### The density of states near the Fermi level of crystals that contain iron: a targeted screening

Which of 9 crystals that contain iron has a density of states near the Fermi level of 0.731 states/eV per atom, within 0.010 states/eV per atom? We calculate the density of states near the Fermi level one candidate at a time with PBEsol in VASP.

The candidates and their mean nearest-neighbour distances, known from earlier calculations, are listed below.

| candidate | structure | mean nearest-neighbour distance (Å) |
|---|---|---|
| BaFeTeS | Pmm2 | 2.630 |
| FeNi2Pt | Imma | 2.559 |
| FeCoPd2 | P2/m | 2.622 |
| FeCoNiPd | Pmmm | 2.525 |
| MnFePb4 | I422 | 2.862 |
| FeCoPtRh | Pmmm | 2.606 |
| MgFeCo2 | P4/mmm | 2.449 |
| FePt3Si4 | R3 | 2.396 |
| Fe3Cu5 | P4mm | 2.494 |

Among crystals that contain iron, a larger mean nearest-neighbour distance has mostly gone with a higher density of states near the Fermi level in earlier results, which helped direct the search. For the first candidate, Fe3Cu5, the calculation gives 0.679 states/eV per atom. This is too low, so a crystal with a larger mean nearest-neighbour distance comes next: FeNi2Pt, whose mean nearest-neighbour distance is 2.559 Å. It gives 0.853 states/eV per atom. Following a linear estimate of about 2.513 Å for the mean nearest-neighbour distance, we choose FeCoNiPd, the closest remaining candidate at 2.525 Å, and obtain 0.727 states/eV per atom. The search thus ends with this crystal as the one that was sought.